For Cr5P4I4 (P3m1), we searched for the biaxial strain in the (0001) plane yielding a maximum atomic spin moment of 2.75 μB within 0.01 μB, with each run calculated at the PBEsol level in VASP 6.6.1. Runs can be carried out only at 0, +1, +2 and +3 %, with no intermediate settings.

Starting at 0 %, we obtain 2.72 μB. With the first run placed at one end of the range of settings and its result too low, all remaining candidates lie on a single side. Among them, +2 % comes next, and it gives 2.80 μB. The linear estimate based on the last two runs is about +0.7 %, and the closest setting that can be used, +1 %, gives 2.76 μB. This agrees with the target of 2.75 μB within the tolerance, and the search therefore ends here.